### Searching crystals of space group I4/mmm for a target elastic constant C12

Among 8 crystals of space group I4/mmm, which reaches an elastic constant C12 of 96 GPa to within 4 GPa? Calculations with VASP at the r2SCAN+rVV10 level, one crystal at a time, decide it.

The table lists the volume per atom of each candidate, taken from earlier calculations.

<table>
<tr><th>candidate</th><th>volume per atom (Å³)</th></tr>
<tr><td>Hf2Pd</td><td>19.008</td></tr>
<tr><td>Au</td><td>17.528</td></tr>
<tr><td>Al2Ru</td><td>13.662</td></tr>
<tr><td>Mg</td><td>22.285</td></tr>
<tr><td>Zr2Pd</td><td>19.843</td></tr>
<tr><td>PdBi2</td><td>24.713</td></tr>
<tr><td>HgCl</td><td>26.948</td></tr>
<tr><td>TaSi2</td><td>14.470</td></tr>
</table>

For crystals of space group I4/mmm, earlier results mostly pair a larger volume per atom with a lower elastic constant C12, and this guides the search. We start with Mg, which gives 44 GPa. Below the target, hence Au next, whose volume per atom of 17.528 Å³ is smaller. Result: 154 GPa. A linear estimate from the last two results points to a volume per atom near 20.036 Å³, so we take Zr2Pd (19.843 Å³), the nearest remaining, and get 90 GPa. A straight line through the last two results puts the target at a volume per atom of about 19.626 Å³. Closest among those left is Hf2Pd (19.008 Å³), which gives 94 GPa. That is within tolerance. This crystal is the one looked for, and the search ends.